## Selecting from crystals that contain iron a crystal with a required net spin moment per atom

Out of 13 crystals that contain iron, I looked for one with a net spin moment per atom of 1.27 μB, within 0.07 μB. Each candidate was calculated in turn using HSE06 in the unnamed code. Before these calculations, the structures were relaxed using a different method, r2SCAN.

Values of the density of states near the Fermi level from earlier calculations are available for all the candidates and are listed in the table.

| candidate | structure | DOS within 0.2 eV of the Fermi level (states/eV per atom) |
|---|---|---|
| Fe3Pt | Cu3Au type | 0.68 |
| Ba2FePbO6 | Fm-3m | 0.09 |
| SrLaFe2O5 | P4/mmm | 0.06 |
| FeNiPt2 | P4/mmm | 0.26 |
| FeSn | P6/mmm | 0.31 |
| AlFe6SnC2 | Fm-3m | 0.25 |
| Ba2FeBiO6 | Fm-3m | 0.10 |
| FeCo3Ge | Cmcm | 0.14 |
| Al3Fe4 | I4/mmm | 0.30 |
| SrLuFe2O5 | P4/mmm | 0.02 |
| FeCo4Ni4 | I4/mmm | 0.25 |
| SrYFe2O5 | P4/mmm | 0.02 |
| GaFe3 | Cu3Au type | 0.44 |

In earlier results for crystals that contain iron, the density of states near the Fermi level and the net spin moment per atom mostly rise together, with a higher density of states near the Fermi level going with a larger net spin moment per atom, and this guided the choice.

1. First, FeNiPt2 was calculated, and the result is 1.41 μB.
2. As this is too high, a crystal with a lower density of states near the Fermi level was needed, and AlFe6SnC2, at 0.25 states/eV per atom, gives 1.29 μB.

AlFe6SnC2 meets the target with 1.29 μB, so the search ended after two runs.